Films that contain indium selected by their surface energy

Among 8 films that contain indium, we search for one whose surface energy equals 0.352 J/m² to within 0.020 J/m². Each candidate is calculated in turn with PBE in VASP 6.6.1.

For each candidate, the table below lists the mean nearest-neighbour distance obtained in earlier calculations.

```json
[
  {"candidate": "AlInP2(11-20)", "crystal structure": "R3m", "film": "4.1 Å", "mean nearest-neighbour distance (Å)": 2.3652},
  {"candidate": "GaInAs2(11-20)", "crystal structure": "P3m1", "film": "6.3 Å", "mean nearest-neighbour distance (Å)": 2.5240},
  {"candidate": "AlInCu2O4(11-20)", "crystal structure": "P-3m1", "film": "7.8 Å", "mean nearest-neighbour distance (Å)": 1.8937},
  {"candidate": "In2Se3(0001)", "crystal structure": "R-3c", "film": "12.6 Å", "mean nearest-neighbour distance (Å)": 2.7363},
  {"candidate": "AlIn2P3(10-10)", "crystal structure": "P-3m1", "film": "6.6 Å", "mean nearest-neighbour distance (Å)": 2.5551},
  {"candidate": "Al2GaIn2Sb5(11-20)", "crystal structure": "R3m", "film": "6.8 Å", "mean nearest-neighbour distance (Å)": 2.7411},
  {"candidate": "ScInCdO4(11-20)", "crystal structure": "R3m", "film": "7.0 Å", "mean nearest-neighbour distance (Å)": 2.0894},
  {"candidate": "InCuO2(10-10)", "crystal structure": "R-3m", "film": "5.8 Å", "mean nearest-neighbour distance (Å)": 1.8823}
]
```

For films that contain indium, earlier results indicate that the surface energy is mostly lower where the mean nearest-neighbour distance is larger. This relation helps in choosing which candidate to try.

A first calculation on InCuO2(10-10) yields 1.161 J/m². Being above the target, this result leads us to In2Se3(0001), which has a larger mean nearest-neighbour distance of 2.7363 Å. The calculation returns 0.054 J/m². A linear estimate from the last two results suggests a mean nearest-neighbour distance near 2.5064 Å. The closest remaining candidate is GaInAs2(11-20), with 2.5240 Å, which yields 0.424 J/m². Fitting a straight line to the last two results places the target at a mean nearest-neighbour distance of about 2.5653 Å. Among those left, AlIn2P3(10-10) with 2.5551 Å comes closest, and the calculation returns 0.358 J/m². This crystal is therefore the one being looked for, and the search stops.